Search among crystals of space group Fmmm for a target density

I looked for a crystal among 12 crystals of space group Fmmm with a density of 6.72 g/cm³, within 0.30 g/cm³, calculating the density for one candidate at a time with PBEsol in VASP.

For all candidates, the mean atomic mass is known beforehand. The values are listed below.

| candidate | mean atomic mass (u) |
|---|---|
| WMo6 | 109 |
| TiW4 | 157 |
| NbW2Si6 | 70 |
| Ta6W | 181 |
| Ta3Mo2 | 147 |
| TiMoSi | 57 |
| CdAuSi | 112 |
| Ta2Mo | 153 |
| TaAl2Co | 73 |
| TiMo6 | 89 |
| Cr2Pd3Pt3 | 126 |
| W4Mo3 | 146 |

Earlier results for crystals of space group Fmmm show that those with a higher mean atomic mass mostly have a higher density. I used this to guide the choice of the next candidate.

Starting with Ta3Mo2, I obtain 14.66 g/cm³. Since the result exceeds the target, the next candidate has a lower mean atomic mass. I took NbW2Si6 (70 u) and obtained 8.47 g/cm³. The value is above the target. Moving to a lower mean atomic mass, I calculated TiMoSi, whose mean atomic mass is 57 u, and found 6.54 g/cm³. That is within the tolerance of the target, and I stopped the search at this crystal.